**Mn2Ni2N (Cmmm): matching a target density through the pressure**

For Mn2Ni2N (Cmmm), we looked for the pressure at which the density was 7.55 g/cm³, give or take 0.02 g/cm³. We ran PBE in VASP at one setting after another. We restricted ourselves to 0, 3, 6 and 12 GPa, because no calculations could be carried out at any other setting.

We started at 3 GPa and got 7.60 g/cm³.

At this point the value was too high. We knew that pressure raises the density, so we chose 0 GPa as the next setting, on the side that this pointed to. It gave 7.48 g/cm³.

The results for 0 GPa and 3 GPa lay on either side of the target of 7.55 g/cm³, but each was outside the tolerance. Because 0 GPa and 3 GPa were adjacent settings, the search stopped here. The nearest result came from 3 GPa, at 7.60 g/cm³. Interpolating linearly, we found that the target would be met at about 1.7 GPa.